This section searches 12 crystals that contain molybdenum for one with a formation energy of -2.20 eV/atom, within 0.08 eV/atom, calculating one candidate at a time with PBEsol in GPAW.

The following table lists the known mean atomic mass of every candidate.

<table>
<tr><th>candidate</th><th>structure</th><th>mean atomic mass (u)</th></tr>
<tr><td>V2WMoO10</td><td>P-4</td><td>38.69</td></tr>
<tr><td>VMoN2</td><td>Pmm2</td><td>43.73</td></tr>
<tr><td>InMo3Te3</td><td>P6_3/m</td><td>112.21</td></tr>
<tr><td>MoSiC</td><td>I4mm</td><td>45.35</td></tr>
<tr><td>Zr2Ru3MoSi3</td><td>Amm2</td><td>73.98</td></tr>
<tr><td>RbMo3Te3</td><td>P6_3/m</td><td>108.02</td></tr>
<tr><td>ZrMoC2</td><td>P4/mmm</td><td>52.80</td></tr>
<tr><td>WMoO6</td><td>Cmcm</td><td>46.97</td></tr>
<tr><td>GaMo4Se8</td><td>F-43m</td><td>83.48</td></tr>
<tr><td>WMoO6</td><td>P2_1/m</td><td>46.97</td></tr>
<tr><td>TaMo3</td><td>P4/mmm</td><td>117.20</td></tr>
<tr><td>NbMoO5</td><td>I4mm</td><td>38.41</td></tr>
</table>

Earlier results for crystals that contain molybdenum show that those with a higher mean atomic mass mostly also have a higher formation energy. This guides the choice of candidates. A first calculation, for VMoN2, yields a formation energy of -0.95 eV/atom. For NbMoO5, chosen for its lower mean atomic mass of 38.41 u after a result that was too high, the calculation gives -2.19 eV/atom. The target of -2.20 eV/atom is met within the tolerance by this crystal, and no further candidates are needed.